Goal: a mean nearest-neighbour distance of 2.489 Å for ThN (rock salt), within 0.007 Å, by choosing the share of Th replaced by Y. Method: r2SCAN, run in VASP 6.6.1. Runs are available only at 0, 25, 50, 75 and 100 %.

We begin at 100 %. The result is 2.448 Å. The search starts at the edge of the range of settings. That first value is already too low. So every remaining candidate lies on one side. Next comes 75 %. The result is 2.489 Å. The target was 2.489 Å. This result lies within the tolerance, so we stop after two runs.